Tuning the density of GeBi4Te7 (P-3m1) through the biaxial strain in the (0001) plane

Aim: find the biaxial strain in the (0001) plane at which GeBi4Te7 (P-3m1) has a density of 7.49 g/cm³, within 0.01 g/cm³, using vdW-DF-cx in SIESTA 5.4.2. We can run at 0, +1, +2 and +3 % only.

Starting at +3 % gives 7.29 g/cm³. The value so far is too low. Since stretching a crystal usually lowers its density, the next run uses +2 %, which gives 7.36 g/cm³.

The linear estimate from the last two runs is about +0.1 %, so the next run is at 0 %, the nearest setting: 7.49 g/cm³. This meets the target of 7.49 g/cm³ within tolerance, and no further runs are needed.